# Search over strain along [100] under uniaxial stress for a target volume per atom of Cs2Te3 (Cmc2_1)

The aim is to find the strain along [100] under uniaxial stress at which Cs2Te3 (Cmc2_1) has a volume per atom of 49.89 Å³ to within 0.03 Å³. Each run is a MACE-MPA-0 calculation in MACE. Only -1, 0, +1 and +2 % can be used as settings for the runs.

At 0 %, the first calculation yields 49.55 Å³. The value so far is too low. Since stretching a crystal usually gives it more volume, the next run uses +1 %, which gives 49.71 Å³. By a linear estimate, the target lies at about +2.1 %. The next run uses +2 %, the nearest available, and gives 49.90 Å³. That matches the target of 49.89 Å³ within the tolerance, and the search stops here.